Among 14 films that contain gallium, one with a band gap of 1.55 eV, within 0.10 eV, was sought. Candidates were calculated one after another with PBE, using VASP. The mean nearest-neighbour distance of each candidate, known from earlier calculations, was as follows.

```
candidate           crystal structure    film  mean nearest-neighbour distance (Å)
GaP(10-10)                   wurtzite  13.5 Å                               2.3481
Cs2GaAgF6(110)                  Fm-3m   6.4 Å                               2.1840
AlGaO3(10-11)                     R-3  12.2 Å                               1.8477
ScGaO3(100)                      C2/m  19.0 Å                               1.9063
GaAlP2(11-20)                     R3m   5.8 Å                               2.3569
Ga3AsP2(11-20)                   P3m1   3.9 Å                               2.3348
Al2Ga3As4P(11-20)                 R3m   6.0 Å                               2.4388
AlGaAg2O4(11-20)                P-3m1   7.4 Å                               1.9382
GaIr2Pb(11-20)                  P-6m2   5.9 Å                               2.5844
AlGaPN(11-20)                    P3m1   3.5 Å                               1.9324
Al3Ga2InSb6(10-10)               P31m  20.0 Å                               2.6947
NbGaO4(100)                      Cmmm   6.5 Å                               1.8557
Ga5Sb3As2(11-20)                  R3m   6.4 Å                               2.5818
GaIn4Sb5(010)                      Cm   7.0 Å                               2.8002
```

In earlier results for films that contain gallium, those with a larger mean nearest-neighbour distance tended to have a smaller band gap. Candidates were chosen with this in mind.

1. First, Cs2GaAgF6(110) was taken, giving a band gap of 2.75 eV.
2. The value lay above the target, so Ga5Sb3As2(11-20), with a larger mean nearest-neighbour distance (2.5818 Å), followed. It gave 0.24 eV.
3. A linear estimate from the last two results placed the target near a mean nearest-neighbour distance of 2.3742 Å. The closest candidate left was GaAlP2(11-20), with 2.3569 Å, which gave 0.56 eV.
4. To raise the value, Ga3AsP2(11-20) was calculated next, its mean nearest-neighbour distance being 2.3348 Å and thus smaller. The result was 1.81 eV.
5. Too high. The search moved to a larger mean nearest-neighbour distance and chose GaP(10-10), at 2.3481 Å, which gave 1.37 eV.

After five runs, the search ended without a match. The results so far and the rule that guided the search placed the mean nearest-neighbour distance of the wanted crystal between 2.3348 Å and 2.3481 Å, but none of the untried candidates fell in that range. The closest result was that of GaP(10-10), at 1.37 eV.